Selecting crystals of space group Fm-3m by their density of states near the Fermi level

The aim was to find which of 11 crystals of space group Fm-3m has a density of states near the Fermi level of 1.12 states/eV per atom, within 0.03 states/eV per atom. Candidates were calculated one after another using LDA in SIESTA. All structures were first relaxed with r2SCAN, a method other than the one used here. The table below gives the known mean atomic mass for each candidate.

```json
[
  {"candidate": "Ni7Sb", "mean atomic mass (u)": 67},
  {"candidate": "Cu7W", "mean atomic mass (u)": 79},
  {"candidate": "Pd7Sb", "mean atomic mass (u)": 108},
  {"candidate": "KBaTi2O6", "mean atomic mass (u)": 37},
  {"candidate": "AlRh7", "mean atomic mass (u)": 93},
  {"candidate": "Rh7W", "mean atomic mass (u)": 113},
  {"candidate": "Au7W", "mean atomic mass (u)": 195},
  {"candidate": "KBaTa2O6", "mean atomic mass (u)": 63},
  {"candidate": "Pt7Sb", "mean atomic mass (u)": 186},
  {"candidate": "Sr2WMoO6", "mean atomic mass (u)": 55},
  {"candidate": "Sr2CrPbO6", "mean atomic mass (u)": 53}
]
```

Earlier results for crystals of space group Fm-3m show that those with a higher mean atomic mass mostly have a higher density of states near the Fermi level. This trend guides the choice of candidates.

1. The first calculation, for Sr2CrPbO6, gave 0.53 states/eV per atom.
2. With the result below the target, we turned to Rh7W, whose mean atomic mass of 113 u is higher. It yielded 0.95 states/eV per atom.
3. The last result fell short of the target. We therefore moved to a higher mean atomic mass and calculated Pt7Sb (186 u), obtaining 1.13 states/eV per atom.

It is therefore the crystal that was looked for. The search required three runs.